### Which biaxial strain in the (001) plane sets the minimum direct gap of KLaTiO4 (P4/nmm) to a given value

For KLaTiO4 (P4/nmm), I searched for the biaxial strain in the (001) plane that gives a minimum direct gap of 2.98 eV within 0.01 eV, using r2SCAN in VASP 6.6.1. There are no runs outside -1.6, -0.8, 0, +0.8 and +1.6 %, so intermediate settings cannot be checked.

The initial calculation at −1.6 % gives 3.06 eV. Too high at the extreme setting means the remaining settings are all on one side. The next run uses −0.8 % and returns 3.04 eV. The last two runs, joined by a straight line, reach the target at roughly +1.60 %. At +1.6 %, the nearest possible setting, the result is 2.98 eV. That is close enough to 2.98 eV to be within the tolerance, so no further runs are needed.